Finding a crystal with a set maximum instantaneous d-shell moment among crystals that contain nitrogen

Among 12 crystals that contain nitrogen, we look for one with a maximum instantaneous d-shell moment of 2.11 μB within 0.04 μB. PBEsol+DMFT calculations in w2dynamics handle one candidate after the other. Before these calculations, we relax all crystal structures with PBEsol. The calculations assume a paramagnet at 600 K. Each candidate already has a maximum lasting d-shell moment from earlier calculations. The table collects these values.

| candidate | structure | max. lasting moment of a d shell (μB) |
|---|---|---|
| Zr2HfTiN2 | Amm2 | 0.1 |
| Mn3N | P-6m2 | 0.3 |
| NbAlN2 | P3m1 | 0.1 |
| Mn8N | Fm-3m | 1.2 |
| W3MoN4 | P3m1 | 0.1 |
| WMoN2 | P3m1 | 0.1 |
| ZrWMoN3 | Imm2 | 0.2 |
| MnCN2 | P-6m2 | 4.7 |
| PdCN2 | P6_3/mmc | 0.2 |
| VW3CN3 | P3m1 | 0.1 |
| Sr3MnN3 | P6_3/m | 1.6 |
| Ta3MoN2 | P3m1 | 0.1 |

The search draws on a trend from earlier results: crystals that contain nitrogen with a larger maximum lasting d-shell moment mostly have a larger maximum instantaneous d-shell moment.

The search begins with Sr3MnN3, which gives 2.21 μB.

Too high, so we choose Mn8N, whose maximum lasting d-shell moment is smaller at 1.2 μB. Its result is 2.45 μB.

The rule of thumb fails for Mn8N, whose result moves away from the target. Other factors besides the maximum lasting d-shell moment matter. To bring the value down, the next candidate is Mn3N, with a smaller maximum lasting d-shell moment of 0.3 μB. It gives 2.12 μB.

With this result inside the tolerance, the search is complete.